This section finds the pressure giving AlP (zinc blende) a lattice parameter a of 5.442 Å, within 0.006 Å, using PET-MAD-S 1.6 calculations in UPET. Runs exist for 0, 1.5, 3 and 6 GPa only. Other settings are not covered.

The search starts at 0 GPa, which gives 5.476 Å. 1.5 GPa is chosen next. The value so far is too high, and pressure usually shortens the lattice parameters. The run with 1.5 GPa gives 5.443 Å. This value meets the target within the tolerance, and the search is finished after two runs.